The task is to find the thickness of a hydrogen-capped film with (110) faces that gives SiGe (zinc blende) an ionisation energy of 4.72 eV within 0.02 eV. Each run is an HSE06@PBE calculation in GPAW 26.7.0. The crystal structures were relaxed with r2SCAN beforehand, and these calculations use those geometries. Runs are restricted to the following settings: 3.9, 7.8, 11.7 and 15.7 Å.

At 3.9 Å, the first calculation gives 5.36 eV. The opening run was at the limit of the settings and gave too high a value. All other settings are therefore on the same side, and 11.7 Å came next. It returned 4.77 eV.

The change was in the right direction but fell short, so I continued to 15.7 Å, which gives 4.72 eV. The value is acceptably close to 4.72 eV, so no further runs are needed.